**A search of crystals of space group P2_1/c that contain arsenic for a given density**

Among 9 crystals of space group P2_1/c that contain arsenic, one is to be found whose density equals 9.1 g/cm³ within a tolerance of 0.2 g/cm³. The candidates are calculated one after another, with r2SCAN in VASP. The mean atomic mass of each candidate is already known and is listed below.

| candidate | mean atomic mass (u) |
|---|---|
| SrVAs2 | 72.10 |
| RuAs4 | 80.15 |
| NiPtAs4 | 92.24 |
| MgAs2P2 | 47.22 |
| TaAsO | 90.62 |
| MgAs4 | 64.80 |
| PdPtAs4 | 100.20 |
| AgPbAsS3 | 81.03 |
| IrAs2 | 114.02 |

Among crystals of space group P2_1/c that contain arsenic, a higher mean atomic mass has mostly been found to go with a higher density. The choice of candidates is guided accordingly.

1. A first calculation is made for IrAs2, giving 10.7 g/cm³.
2. As the result is too high, PdPtAs4 is taken next, its mean atomic mass of 100.20 u being lower. The calculation gives 9.2 g/cm³.

This crystal is therefore the one sought, and the search is ended.